### A target Debye temperature among crystals of space group Cm

Among 11 crystals of space group Cm, which one has a Debye temperature of 192.0 K? The tolerance is 10.0 K. Candidates are calculated one after another with SevenNet-l3i5 in SevenNet.

For every candidate, the mean atomic mass is known in advance. It is listed below.

| candidate | mean atomic mass (u) |
|---|---|
| Ga2Pt3Sn2 | 137.4 |
| Ga7SbAs2P4 | 63.1 |
| HfIn2SiO7 | 49.8 |
| AlGa2InSb4 | 96.0 |
| Cd2Cu2SeS3 | 65.9 |
| TiW3Si5 | 82.2 |
| Zn2Cd2SeS3 | 66.3 |
| BaSr2CdFe2O6 | 52.7 |
| CrMoN2 | 44.0 |
| Y2SiGeO7 | 35.5 |
| TaNbAl2O8 | 38.0 |

Within crystals of space group Cm, the mean atomic masses and Debye temperatures from earlier results mostly move in opposite directions. A higher mean atomic mass thus points to a lower Debye temperature. This guides which candidate is tried next.

First, BaSr2CdFe2O6 is calculated. The result is 363.2 K.

The value is above the target. The next candidate needs a higher mean atomic mass. TiW3Si5 has 82.2 u and gives 373.5 K.

The result for TiW3Si5 moved away from the target, against the rule of thumb. So mean atomic mass is not all that counts. To bring the value down, we take AlGa2InSb4, which has a higher mean atomic mass (96.0 u). This gives 189.1 K.

This matches the target of 192.0 K within the tolerance. It is the crystal that was sought.